# Share of Ca replaced by La as a control parameter for the volume per atom of Ca (fcc)

This section describes a search for the share of Ca replaced by La that brings the volume per atom of Ca (fcc) to 42.39 Å³, with a tolerance of 0.30 Å³. All runs use PBE in VASP. Only the settings 0, 25, 50, 75 and 100 % are available for runs.

Starting at 50 %, the first result is 39.35 Å³. With the value too low and the direction unknown, the next run is placed at 75 %, where 37.95 Å³ is found. To reverse the last change, which led away from the target, the next run is placed at 0 %. The result is 42.22 Å³. The search therefore ends, the target of 42.39 Å³ having been reached within the tolerance after three runs.